Calculations with r2SCAN in GPAW 26.7.0, carried out for one candidate at a time, are used to find which of 9 crystals of space group P31c has a minimum direct gap of 2.794 eV within 0.100 eV. The following table gives the known mean atomic mass of every candidate.

```
candidate   mean atomic mass (u)
Sn3N4                      58.88
Si3N4                      20.04
KAlSiO4                    22.59
KAlSnO4                    35.54
Zr3Si3N8                   33.57
Ge3N4                      39.13
Si3Ge3N8                   29.59
Hf3Si3N8                   52.27
AlGa2Ag3S6                 56.87
```

In earlier work on crystals of space group P31c, crystals with a higher mean atomic mass were mostly found to have a smaller minimum direct gap. The search uses this tendency to select candidates.

1. The search begins with KAlSiO4, whose minimum direct gap comes out as 5.253 eV.
2. As the result exceeds the target, the next candidate has a higher mean atomic mass. This is Ge3N4, at 39.13 u, which gives 2.830 eV.

With its result inside the tolerance, this crystal is the one sought, and no further candidates are examined.